Finding a crystal with a target maximum zone-centre phonon frequency without LO shift among elemental crystals

This search runs through 13 elemental crystals, one PBEsol calculation in Quantum ESPRESSO 7.5 at a time, until a maximum zone-centre phonon frequency without LO shift of 472.1 cm⁻¹, within 10.0 cm⁻¹, turns up. Earlier calculations already give the mean nearest-neighbour distance of each candidate, listed below.

| candidate | mean nearest-neighbour distance (Å) |
|---|---|
| Pd (hcp) | 2.7242 |
| Ir (hcp) | 2.7055 |
| Ta (hcp) | 2.8642 |
| Ir (Fd-3m) | 2.6665 |
| Li (R-3m) | 3.0467 |
| C (diamond) | 1.5404 |
| Ti (P6/mmm) | 2.6709 |
| Na (hcp) | 3.6879 |
| Ge (diamond) | 2.4558 |
| La (P6_3/mmc) | 3.6321 |
| Tc (hcp) | 2.6862 |
| Co (Fd-3m) | 2.3973 |
| Ge (P4_2/mnm) | 2.4566 |

Earlier results for elemental crystals show that those with a larger mean nearest-neighbour distance mostly have a lower maximum zone-centre phonon frequency without LO shift. This trend guides the choice of candidates.

For Ir (Fd-3m), the first candidate, the calculation returns 327.2 cm⁻¹.

That is too low, so we pick a crystal with a smaller mean nearest-neighbour distance: Co, with 2.3973 Å. It gives 468.9 cm⁻¹.

This crystal fits the target, and the search finishes after two runs.